The search covers 12 crystals that contain nickel, looking for a density of 12.071 g/cm³ give or take 0.200 g/cm³. Each candidate is calculated in turn, with rev-vdW-DF2 in VASP.

Each candidate's mean atomic mass is known beforehand. The values are as follows.

| candidate | structure | mean atomic mass (u) |
|---|---|---|
| Ga2NiS4 | P-3m1 | 46.63 |
| Al5Ni4Pt | P4/mmm | 56.48 |
| NiCuAuSn | Pmn2_1 | 109.48 |
| Al3NiW | I4mm | 64.70 |
| Ni2BrCl3 | C2/m | 50.61 |
| FeNi | WC type | 57.27 |
| NiPtO4 | P2/m | 52.96 |
| NiCl2 | fluorite | 43.20 |
| NiBrCl | Cc | 58.02 |
| NiSe | P4/nmm | 68.83 |
| CoNiBr4 | P2/m | 72.87 |
| ZnNiSb | half-Heusler | 81.94 |

Earlier results for crystals that contain nickel show that those with a higher mean atomic mass mostly have a higher density. This guides the choice here, though the rule is drawn from crystals that contain nickel only. Al3NiW is calculated first and gives 7.638 g/cm³. Since the value is too low, NiCuAuSn is chosen for its higher mean atomic mass of 109.48 u. Its result is 11.934 g/cm³. This is the crystal in question, and the search ends.